The biaxial strain in the (11-20) plane is sought at which Hf3Mo3Sn2 (R32) has an in-plane stress of -5.4 GPa within 0.5 GPa. Each run is a SevenNet-l3i5 calculation in SevenNet. Runs can be performed at -2.4, -1.2, +1.2 and +2.4 % and at no other setting.

First run: -1.2 %, with -2.5 GPa.

Because more stretching needs more tensile stress, a value that is too high calls for a move to -2.4 %. That setting gives -5.3 GPa.

The result is within the tolerance, so the search stops here, after two runs.